Runs with PBEsol in VASP were used to locate the biaxial strain in the (001) plane at which the mean nearest-neighbour distance of ZrHfO4 (P-4m2) equals 2.0957 Å to within 0.0020 Å. We can run the calculations at 0, +1.5, +3 and +4.5 % and at no other setting.

The first run, at 0 %, gives 2.0671 Å. So far the value is too low. The next setting follows from the fact that stretching a crystal usually moves its atoms apart, which points to +3 %. Its result is 2.0949 Å. That meets the target within the tolerance, and the search ends there.